This section determines the pressure at which YSe (rock salt) has a lattice parameter a of 5.673 Å, within 0.004 Å, using PBEsol in VASP 6.6.1. Calculations can only be run at 0, 1, 2, 3 and 4 GPa.

The search begins at 0 GPa, which gives 5.692 Å.

It is known that pressure usually shortens the lattice parameters. As the current value is too high, the next setting is 1 GPa, and it gives 5.671 Å.

The target is reached at 1 GPa, with 5.671 Å.

About 0.90 GPa would give exactly 5.673 Å, interpolating between the runs.